Target: a mean nearest-neighbour distance of 2.926 Å, within 0.030 Å. Candidates: 11 crystals of space group R3m. I calculate them one by one with PBEsol, in VASP.

I already have the mean atomic mass for each candidate. It is listed here:

| candidate | mean atomic mass (u) |
|---|---|
| Ga5AsN4 | 48 |
| LaLuPCl | 95 |
| ZnInAsTe | 96 |
| ScH3C3O6 | 14 |
| CsRb3Au7Sn2 | 154 |
| Co4AgPdSn2 | 86 |
| SrTiNi2Bi2 | 112 |
| Zn2Be3Cd2Se7 | 67 |
| Mg2SeS | 40 |
| MgCuO2 | 30 |
| Si2Sn3 | 82 |

My choice follows earlier results for crystals of space group R3m, in which the mean nearest-neighbour distance is mostly larger where the mean atomic mass is higher.

1. I begin with MgCuO2 and get a mean nearest-neighbour distance of 1.938 Å.
2. That is below the target. Next is ZnInAsTe, with a higher mean atomic mass of 96 u. Result: 2.530 Å.
3. The last two results, joined by a straight line, point to a mean atomic mass of about 140 u. I pick CsRb3Au7Sn2, at 154 u, and get 2.924 Å.

This crystal fits, which ends the search.